Control of volume per atom in SiO2 (P3_121) by share of Si replaced by Ti

At what share of Si replaced by Ti does the volume per atom of SiO2 (P3_121) reach 13.0 Å³, within 0.3 Å³? Calculations with PET-OMAD-S in UPET are used to answer this. Calculations are available only at 0, 33.3, 66.7 and 100 %.

The first run, at 100 %, gives 19.6 Å³.

The value from the first run, at the end of the range, is too high. The search therefore continues on the one remaining side with 33.3 %, which yields 14.9 Å³.

A straight line through the last two runs reaches the target at about 6 %. The nearest available setting is 0 %, which gives 12.9 Å³.

This meets the target of 13.0 Å³ within the tolerance, and no further runs are needed.

Each run described above appears in the table below, in the order in which it was made.

```
share replaced (%)  volume per atom (Å³)
100                                 19.6
33.3                                14.9
0                                   12.9
```